Using GLLB-SC in GPAW, we will calculate the minimum direct gap of 10 crystals that contain boron one by one until we find one at 1.53 eV, allowing a deviation of 0.20 eV. One detail to keep in mind is that the crystal structures were relaxed with r2SCAN before these calculations were made.

To guide the choice, the table below gives the known mean atomic mass for every candidate.

| candidate | structure | mean atomic mass (u) |
|---|---|---|
| B2Te5 | I4/m | 94.2 |
| B6Sb | R-3m | 26.7 |
| AlBN2 | Pmc2_1 | 16.5 |
| B2SbP | R3m | 43.6 |
| AlBN2 | Pmn2_1 | 16.5 |
| AlB3As4 | P-43m | 44.9 |
| B2SbAs | R3m | 54.6 |
| BaAlBO3F2 | P-62c | 32.6 |
| GaB2As3 | Imm2 | 52.7 |
| GaBO3 | R-3c | 25.7 |

Since earlier results for crystals that contain boron show that a higher mean atomic mass mostly comes with a smaller minimum direct gap, the mean atomic mass gives us a hint about where to look.

Starting with BaAlBO3F2, the calculation yields 10.76 eV.

Because the result is too high, we choose B2Te5, whose mean atomic mass of 94.2 u is higher. Its result is 1.58 eV.

This is the crystal we were looking for, so the search is finished.